## Determination of the biaxial strain in the (11-20) plane required for a target mean nearest-neighbour distance in TiNb2MoN4 (P3m1)

The mean nearest-neighbour distance of TiNb2MoN4 (P3m1) was calculated with UPET at the PET-MAD-S 1.6 level for several values of the biaxial strain in the (11-20) plane, until a value of 2.1615 Å was reached within 0.0010 Å. No runs are possible at settings other than -1, -0.5, 0, +0.5 and +1 %.

A first run at +0.5 % gave 2.1813 Å.

The value obtained so far was too high. Since stretching a crystal usually moves its atoms apart, the search moved to −0.5 %, which gave 2.1689 Å.

From a straight line through the two most recent points, the target is expected at about −1.10 %. The run at −1 %, the nearest available setting, yielded 2.1609 Å.

This result agrees with the target within the tolerance, so that no further runs were required.